**A hunt through crystals that contain scandium for a target formation energy**

Here the goal is a formation energy of -1.49 eV/atom, to within 0.08 eV/atom, and the candidates are 13 crystals that contain scandium. Using PBEsol in the unnamed code, we calculate them one at a time.

Previous calculations provide a starting point: the volume per atom of each candidate, shown here.

\begin{tabular}{lrr}
\hline
candidate & structure & volume per atom (Å³) \\
\hline
ScBiO3 & R3c & 13.48 \\
Sc2BiP & P6\_3/mmc & 21.65 \\
Sc4AlRu3 & Im-3m & 16.52 \\
Sc5GeTe4 & I4/m & 23.67 \\
Sc3B5As8 & Pm & 16.38 \\
Y3Sc2InAs6 & P3m1 & 22.26 \\
Ba2ScRuO6 & Fm-3m & 13.19 \\
Y2ScInN4 & C2/m & 13.07 \\
Sc3Al5N8 & Pm & 11.70 \\
Y6ScAlN8 & C2/m & 13.20 \\
ScZn2Te3H & P-6m2 & 19.88 \\
Sc6O & P-31m & 20.14 \\
ScCuTe2 & I-42d & 29.38 \\
\hline
\end{tabular}

Past results for crystals that contain scandium point the way, since a larger volume per atom in these crystals has mostly come with a higher formation energy.

1. ScZn2Te3H goes first, and its formation energy comes out at -0.48 eV/atom.
2. The result is above the target, so we turn to a crystal with a smaller volume per atom, namely Y2ScInN4 (13.07 Å³), which gives -1.36 eV/atom.
3. A straight line through the last two results puts the target at a volume per atom of about 12.06 Å³. Of the crystals left, Sc3Al5N8 comes closest, at 11.70 Å³, and it gives -1.50 eV/atom.

That settles it: this crystal is the one we were after.